# Exercise: a search through crystals that contain mercury for a chosen bulk modulus

The task is to find, among 13 crystals that contain mercury, a crystal whose bulk modulus is 27 GPa within 1 GPa. We use PBEsol in VASP and calculate one candidate after the other. The table below lists the mean nearest-neighbour distance for each candidate, taken from earlier calculations.

| candidate | mean nearest-neighbour distance (Å) |
|---|---|
| Zn3HgSe4 (P3m1) | 2.47 |
| ZnHgSe2 (P3m1) | 2.50 |
| Mg2ZnHgSe4 (Cm) | 2.52 |
| GaAgHg2Se3S (Cm) | 2.44 |
| Zn2HgTe2S (P3m1) | 2.56 |
| Hg2GeSnAs4 (I-4) | 2.53 |
| KHgSe (C2/m) | 2.93 |
| HgTe (P3_221) | 2.74 |
| HgSe (wurtzite) | 2.66 |
| Hg3SeS2 (P3m1) | 2.57 |
| MgHg3Se4 (Pm) | 2.62 |
| LiHgC12 (P6/mmm) | 1.66 |
| BaHgS2 (R-3m) | 2.52 |

We pick candidates with one trend in mind. In earlier results for crystals that contain mercury, a larger mean nearest-neighbour distance mostly came with a lower bulk modulus.

The first candidate is Zn3HgSe4, and its bulk modulus comes out as 60 GPa.

Too high. Next is KHgSe, whose mean nearest-neighbour distance is larger, at 2.93 Å. Its result is 26 GPa.

This is within the tolerance, so this crystal is the one we were looking for.